At which strain along [111] under uniaxial stress does the volume per atom of CeO2 (fluorite) reach 13.64 Å³, within 0.01 Å³? Calculations with PBE+D3 in GPAW 26.7.0 answer this. Each run must use one of the following settings: 0, +1.5, +3 and +4.5 %.

Starting at 0 %, the result is 13.45 Å³. The value is too low, and stretching a crystal usually gives it more volume. The next setting is therefore +1.5 %, with a result of 13.51 Å³. A straight line through the last two runs reaches the target at about +4.7 %. The nearest available setting, +4.5 %, gives 13.64 Å³. With this result inside the tolerance, the search for 13.64 Å³ is complete.